# The mean nearest-neighbour distance of CdTe (wurtzite) as a function of biaxial strain in the (0001) plane

Calculations with PBE in GPAW serve to establish the biaxial strain in the (0001) plane at which CdTe (wurtzite) attains a mean nearest-neighbour distance of 2.8702 Å, within 0.0007 Å. The available runs are restricted to the settings 0, +1, +2 and +3 %.

The initial run is made at 0 % and gives 2.8553 Å. It is known that stretching a crystal usually moves its atoms apart. With the present value too low, the appropriate next setting is +1 %, and it gives 2.8648 Å. A straight line through the last two runs reaches the target at about +1.6 %. The nearest available setting is +2 %, which gives 2.8678 Å. A linear estimate from the last two runs places the target near +2.8 %. The closest setting available, +3 %, yields 2.8699 Å. The value is within the tolerance of the target, so the search stops here, after four runs in total.